To find which of 9 sheets that contain antimony reaches an effective electron mass of 0.35 mₑ within 0.01 mₑ, the candidates are calculated one by one with PBE+D3(BJ) in GPAW. For each candidate, the minimum direct gap is already known from earlier calculations and is given in the following table.

| candidate | form | minimum direct gap (eV) |
|---|---|---|
| ScBiSb2Te6 | single layer | 1.2 |
| Bi2Sb2Te2Se3S | 2 layers | 0.6 |
| BiSbTe3 | 3 layers | 0.3 |
| SbI3 | 2 layers | 2.1 |
| AgSbBr4 | 2 layers | 1.4 |
| SbAsI6 | 2 layers | 2.0 |
| Sb2IBrO2 | single layer | 1.9 |
| Bi2Sb2Te4SeS | 2 layers | 0.4 |
| InSbSe3 | single layer | 1.3 |

Within sheets that contain antimony, earlier results show that the effective electron mass is mostly larger where the minimum direct gap is larger. This tendency guides the selection.

First, BiSbTe3 is calculated, giving an effective electron mass of 0.09 mₑ. With the value too low, SbAsI6 follows, having a larger minimum direct gap of 2.0 eV. It gives 0.35 mₑ. Here the tolerance is met, and this crystal is the one that was looked for.